Finding the pressure that gives YGa2 (P6/mmm) a set lattice parameter c

Question: at which pressure does the lattice parameter c of YGa2 (P6/mmm) reach 4.096 Å, within 0.005 Å? Answered with r2SCAN calculations in VASP 6.6.1. Only the settings 0, 1, 2 and 4 GPa are open for runs.

First run at 0 GPa: 4.141 Å.
Current value: too high. It is known that pressure usually shortens the lattice parameters. This points to 2 GPa as the next setting, and it gives 4.093 Å.
That lies close enough to the target of 4.096 Å, and the search stops here after two runs.